Which of the crystals that contain oxygen has the density we want

We search 10 crystals that contain oxygen for a density of 6.240 g/cm³, within 0.200 g/cm³, calculating one candidate at a time with MACE-MPA-0 in MACE 0.3.16. For each candidate, the mean atomic mass is already known. Here it is:

```json
[
  {"candidate": "Ta2Pb4O9", "structure": "P-3m1", "mean atomic mass (u)": 88.98},
  {"candidate": "Ca2InAuO4", "structure": "P4/mmm", "mean atomic mass (u)": 56.99},
  {"candidate": "LiRePb2O6", "structure": "Fm-3m", "mean atomic mass (u)": 70.35},
  {"candidate": "MgCO3", "structure": "R-3c", "mean atomic mass (u)": 16.86},
  {"candidate": "Sr3Ru2Br2O5", "structure": "I4/mmm", "mean atomic mass (u)": 58.73},
  {"candidate": "AlAsO4", "structure": "I-4", "mean atomic mass (u)": 27.65},
  {"candidate": "Zn2CdO3", "structure": "P31m", "mean atomic mass (u)": 48.53},
  {"candidate": "Zr2SnPb3O9", "structure": "Cmmm", "mean atomic mass (u)": 71.12},
  {"candidate": "MgAlIn3CdO8", "structure": "R3m", "mean atomic mass (u)": 45.44},
  {"candidate": "CsLuTi2O6", "structure": "Amm2", "mean atomic mass (u)": 49.96}
]
```

If we look at earlier results for crystals that contain oxygen, a higher mean atomic mass mostly comes with a higher density. We choose the next candidate with that in mind.

We try MgAlIn3CdO8 first and find 5.835 g/cm³. Since we're below the target, we try CsLuTi2O6, with its higher mean atomic mass of 49.96 u. It gives 6.331 g/cm³. So this is the crystal we are looking for, and we stop after two runs.